Finding a crystal with a wanted linear thermal expansion coefficient at 300 K among crystals of two elements

Using LDA in VASP 6.6.1, I calculated the linear thermal expansion coefficient at 300 K for one candidate at a time, to find which of 10 crystals of two elements reaches 14.4 ×10⁻⁶/K within 0.5 ×10⁻⁶/K.

Earlier calculations provide the bulk modulus for all of the candidates, which I list here.

| candidate | structure | bulk modulus (GPa) |
|---|---|---|
| TiH2 | I4/mmm | 158.73 |
| HfIr3 | Cu3Au type | 326.01 |
| PbSe | rock salt | 60.12 |
| MgS | rock salt | 83.92 |
| Na3Sb | Fm-3m | 26.09 |
| HgF2 | fluorite | 120.20 |
| CaSe | rock salt | 57.26 |
| SrSe | rock salt | 50.06 |
| ScAs | rock salt | 99.17 |
| BaSe | rock salt | 44.27 |

Among crystals of two elements, a higher bulk modulus has mostly gone together with a smaller linear thermal expansion coefficient at 300 K in earlier results, and this guided the search.

1. The first calculation, for Na3Sb, gave 41.8 ×10⁻⁶/K.
2. As the value was too high, I moved to HfIr3, whose bulk modulus of 326.01 GPa is higher. It gave 6.2 ×10⁻⁶/K.
3. This value is too low. A lower bulk modulus was called for, so I chose TiH2, at 158.73 GPa, which gave 5.2 ×10⁻⁶/K.
4. This went against the rule of thumb: with TiH2, the value moved further from the target. Evidently the bulk modulus is not the only factor, and I continued. As the value was too low, I moved to MgS, whose bulk modulus of 83.92 GPa is lower. It gave 14.2 ×10⁻⁶/K.

This crystal is therefore the one sought, found after four runs.